# Target density for Si5GeC4 (Imm2): a search over strain along [100] under uniaxial stress

The aim of this search is to find the strain along [100] under uniaxial stress at which the density of Si5GeC4 (Imm2) reaches 3.67 g/cm³, within 0.01 g/cm³. Each setting is checked by a calculation with PBEsol in VASP 6.6.1. Calculations are limited to a fixed set of settings, namely -2, -1, 0, +1 and +2 %.

At -2 %, the starting point, the result is 3.72 g/cm³. It is known that stretching a crystal usually lowers its density. With the value so far too high, the workflow continues on the side this indicates and calculates 0 %, which yields 3.67 g/cm³. The value is close enough to the target, and the workflow ends the search at this point.